Target: a density of states near the Fermi level of 0.491 states/eV per atom, with a tolerance of 0.030 states/eV per atom, from a pool of 11 crystals of space group R-3m that contain lithium. We calculate candidates one by one with PBE in SIESTA. We already have the volume per atom for all candidates from earlier calculations. Here they are.

```
candidate   volume per atom (Å³)
LiY3Mg2Pd2                23.863
Li6ScPb                   19.776
Li2Mg4NiPt                16.204
Li4Cd2SnPb                19.519
Li                        19.762
LiCu                      12.639
Li2Si                     17.028
Li4Zn2SnPb                17.561
Ca4Li2ZnCd                27.488
Li6LaSc                   22.965
Li3In2                    19.407
```

For crystals of space group R-3m that contain lithium, earlier results point to a pattern: when the volume per atom is larger, the density of states near the Fermi level is mostly higher as well. We choose candidates with that in mind. The first calculation, for Li4Cd2SnPb, gives a density of states near the Fermi level of 0.323 states/eV per atom. The result falls short, so we pick Li6LaSc, whose volume per atom is larger at 22.965 Å³. We get 1.267 states/eV per atom. Fit a straight line to the last two results and the target falls at a volume per atom of roughly 20.132 Å³. We take Li6ScPb, with 19.776 Å³, and get 0.787 states/eV per atom. Too high. We move to a smaller volume per atom and take Li, with 19.762 Å³, which gives 0.489 states/eV per atom. That matches the target 0.491 states/eV per atom within the tolerance, so this is the crystal we wanted.